### Finding the right biaxial strain in the (110) plane for a chosen band gap in Al2GaAs3 (I-4m2)

The goal is a band gap of 1.684 eV for Al2GaAs3 (I-4m2), give or take 0.020 eV. The question is what biaxial strain in the (110) plane gets there. We use HSE06@PBE calculations in GPAW 26.7.0 to find out. Before these calculations, the structures had been relaxed with LDA. Runs were possible at a fixed set of settings only. These were 0, +1, +2 and +3 %.

The search begins at 0 %, with a result of 2.023 eV. The first run sat at one end of the range of settings, and its value was too high. That leaves only settings on one side. The next run uses +1 %. It gives 1.913 eV. A linear estimate puts the target at roughly +3.1 %. We try +3 %, the nearest setting, and get 1.682 eV. The value is within the tolerance. No further runs are needed.

Here are all the runs from this search, in the order they were carried out.

| strain (%) | band gap (eV) |
|---|---|
| 0 | 2.023 |
| 1 | 1.913 |
| 3 | 1.682 |